Which pressure gives MgZn4S5 (R3m) a lattice parameter c of 46.471 Å, within 0.100 Å? Runs with PET-MAD-S 1.6 in UPET 0.3.1 settle the question. Calculations are available only at the following settings: 0, 4, 8 and 16 GPa.

The run at 0 GPa comes first and gives 47.230 Å. The value so far is too high. Since pressure usually shortens the lattice parameters, the next run uses 4 GPa, which gives 46.466 Å. The target of 46.471 Å is thus met within the tolerance, and the search stops here.